### The mean nearest-neighbour distance of Zn3HgSe4 (Cm) as a function of share of Se replaced by Te

The task is to find the share of Se replaced by Te that brings the mean nearest-neighbour distance of Zn3HgSe4 (Cm) to 2.544 Å within 0.009 Å. To this end, calculations were performed with Stillinger-Weber in LAMMPS. The runs are restricted to 0, 25, 50, 75 and 100 %, and no other settings are available.

The initial run was made at 75 % and produced 2.580 Å. As the value is too high and the direction of the dependence is not yet known, a second run followed at 100 %, with the result 2.658 Å.

The last step went in the wrong direction, so the next run was made on the other side, at 50 %. It gave 2.550 Å. The result is within the tolerance, so no further runs are required.